Here we search 11 crystals that contain tantalum for a volume per atom of 16.56 Å³ within 0.50 Å³. We run PET-OMat-S calculations in UPET 0.3.1, one candidate after the other.

Here are the candidates together with their known mean atomic mass.

```
candidate	mean atomic mass (u)
Li2TaSbO6 (P4/m)	41.26
Ba2TaRuO6 (Fm-3m)	65.27
TaGa (P4/mmm)	125.34
TaVN2 (Imm2)	64.98
TiTaSi2 (Cmmm)	71.25
Ta3WN4 (P2/m)	97.84
Ba2TaBiS6 (Fm-3m)	85.70
TaNbRe2 (C2/m)	161.57
Ti2TaNbRu4 (P4/mmm)	96.73
TaSbS2 (P-6m2)	91.71
TaVN2 (Amm2)	64.98
```

For crystals that contain tantalum, earlier results give a useful rule: the mean atomic mass and the volume per atom mostly rise together, so a higher mean atomic mass points to a larger volume per atom. We let this guide the search.

We begin with Ta3WN4, which gives 10.72 Å³. Since we are below the target, we move to a higher mean atomic mass. The candidate is TaGa (125.34 u), and it gives 16.68 Å³. This result agrees with 16.56 Å³ within the tolerance, and the search ends with this crystal after two runs.